Calculations with r2SCAN in VASP were run for TlCu2Se2 (I4/mmm) to find the strain along [100] under uniaxial stress giving a density of 7.56 g/cm³, within 0.01 g/cm³. Runs could be carried out only at -1.5, 0, +1.5 and +3 %.

We started at 0 %, which gave 7.64 g/cm³. Because stretching a crystal usually lowers its density, a value that was too high pointed towards +1.5 %. The run at +1.5 % gave 7.59 g/cm³. The last two runs, joined by a straight line, pointed to about +2.4 %. The next run was therefore made at +3 %, the nearest available setting, and gave 7.54 g/cm³. Both +1.5 % and +3 % were run, and their results bracketed 7.56 g/cm³ without either falling inside the tolerance. The nearer one was +3 %, which gave 7.54 g/cm³. Joining the two results by a straight line suggested that the target would be met at about +2.4 %.

For reference, the runs described above are given below in the order in which they were performed.

| strain (%) | density (g/cm³) |
|---|---|
| 0 | 7.64 |
| 1.5 | 7.59 |
| 3 | 7.54 |